## Determination of the share of S replaced by Se that yields a target formation energy in In2S3 (Cc)

For In2S3 (Cc), the share of S replaced by Se is sought that yields a formation energy of -0.5157 eV/atom, with a tolerance of 0.0040 eV/atom. Answers are obtained from PBEsol calculations carried out with the unnamed code. Calculations could be carried out only at 0, 33.3, 66.7, 83.3 and 100 %.

The first run, at 33.3 %, gives -0.5423 eV/atom.

Because the value is too low and one run alone does not reveal which way to proceed, a second calculation at 0 % is carried out. It returns -0.5662 eV/atom.

From a linear estimate through the last two points, the target is expected near 70 %. We therefore run at 66.7 %, the closest available setting, and obtain -0.5163 eV/atom.

The result agrees with the target of -0.5157 eV/atom within the tolerance, which concludes the search.